A crystal with a given volume per atom among crystals that contain sodium

Target: a volume per atom of 30.2 Å³, within 0.8 Å³. Candidates: 13 crystals that contain sodium. Each is calculated with PBE in VASP, one at a time. We already have the mean atomic mass for every candidate, as follows.

```
candidate          mean atomic mass (u)
NaS6 (P6/mmm)                      30.8
NaF (NiAs type)                    21.0
Na3Te2 (P-3m1)                     64.8
NaAl2 (P6/mmm)                     25.7
KNa2Rh (P4/mmm)                    47.0
NaMg2Si2 (P6/mmm)                  25.6
NaF (zinc blende)                  21.0
NaH (WC type)                      12.0
Na2S3 (R-3m)                       28.4
Na2B3 (P-3m1)                      15.7
NaCl (P1)                          29.2
RbNaAs (P6_3mc)                    61.1
NaZrO2 (P-3m1)                     36.6
```

For crystals that contain sodium, a higher mean atomic mass mostly goes with a larger volume per atom. The choice of candidate follows this. NaH is calculated first. The volume per atom is 14.2 Å³. This is too low. A crystal with a higher mean atomic mass is next: KNa2Rh, with 47.0 u. It gives 30.2 Å³. This is the crystal sought. The search ends after two runs.